Which of 16 crystals that contain carbon has a formation energy of -1.589 eV/atom, within 0.070 eV/atom? We calculate the formation energy for one candidate at a time, with PBEsol in VASP. The volume per atom of every candidate is known from earlier calculations. Here they are.

| candidate | structure | volume per atom (Å³) |
|---|---|---|
| LiCS2 | P2_1/c | 16.8 |
| Si4SnC5 | Imm2 | 11.3 |
| Nb3C2N | P6_322 | 10.8 |
| VMoC | P3m1 | 11.4 |
| Ti6VC2N5 | R3m | 9.3 |
| Ge5Sn4C | R3m | 25.3 |
| TiNbWC2 | R3m | 11.9 |
| Si3GeC2 | P6_3mc | 12.9 |
| Si3PbC4 | Amm2 | 12.1 |
| Au2SiCO | Amm2 | 13.7 |
| ErHfC4 | Pmmm | 10.0 |
| Hf2VCN2 | I4mm | 10.8 |
| Zr2V2C3N | R-3m | 10.6 |
| ZrNb3C2N2 | Pm | 11.3 |
| Sn2CN4 | Aea2 | 19.0 |
| Hf2Ta3C5 | Cm | 11.9 |

We choose the next candidate with a rule from earlier results. For crystals that contain carbon, the formation energy is mostly higher when the volume per atom is larger.

1. The search begins with ZrNb3C2N2, which gives -0.817 eV/atom.
2. This is too high. So we pick a crystal with a smaller volume per atom: ErHfC4, with 10.0 Å³. It gives 0.137 eV/atom.
3. The result for ErHfC4 moved away from the target, against the rule of thumb. So the volume per atom is not all that counts. We continue the search. To bring the value down, the next candidate has a smaller volume per atom: Ti6VC2N5 (9.3 Å³). It returns -1.560 eV/atom.

The result is close enough to -1.589 eV/atom, and the search stops here.